Searching crystals that contain titanium for a wanted formation energy

The goal is a formation energy of -0.5697 eV/atom, within 0.1000 eV/atom. The candidates are 15 crystals that contain titanium. We calculate them one after the other with PBEsol, using Quantum ESPRESSO.

The mean atomic mass of each candidate is already known. It is listed below.

| candidate | structure | mean atomic mass (u) |
|---|---|---|
| TiAl2BiO6 | R3 | 40.68 |
| BaZrTiSnO6 | F-43m | 49.11 |
| Ti2N | rutile | 36.58 |
| Ti2NiMo | P4/mmm | 62.59 |
| Ti2TaNbN4 | R3m | 53.20 |
| TiNb | CsCl type | 70.39 |
| Ti4CoNiRh2 | P4/mmm | 64.36 |
| TiAl2Mo3C2 | P3m1 | 51.71 |
| TiAl2CoNi2 | Amm2 | 46.36 |
| Ti4MoN5 | R-3m | 35.75 |
| TiTaMo2 | Pmmm | 105.18 |
| TiNbW2C4 | Pmm2 | 69.56 |
| Ti3Ta3Al2C4 | P-3m1 | 65.70 |
| BaTiSe3 | P4mm | 84.42 |
| ZrTi2TaSi6Ge2 | C2 | 56.81 |

This rule holds for crystals that contain titanium in earlier results: if the mean atomic mass is higher, the formation energy is mostly higher too. It guides the search.

The first candidate is Ti4MoN5. The calculation gives -1.6425 eV/atom.

The result is too low, so we go to a higher mean atomic mass. The next candidate is ZrTi2TaSi6Ge2 (mean atomic mass 56.81 u). We get -0.5883 eV/atom.

This matches the target of -0.5697 eV/atom. The search ends here.